Target: a mean nearest-neighbour distance of 2.372 Å for CuInS2 (I-42d), within 0.010 Å. Setting varied: share of S replaced by Te. Each run is calculated with PBEsol in SIESTA 5.4.2. Calculations can be performed at 0, 25, 50, 75 and 100 % only.

At 50 %, the first run yields 2.412 Å.

This is too high, and one run does not show which way to go. A second run at 75 % gives 2.451 Å.

The last two runs define a straight line that meets the target at about 24 %. The nearest possible setting, 25 %, yields 2.377 Å.

This value is close enough to the target, and the search stops here.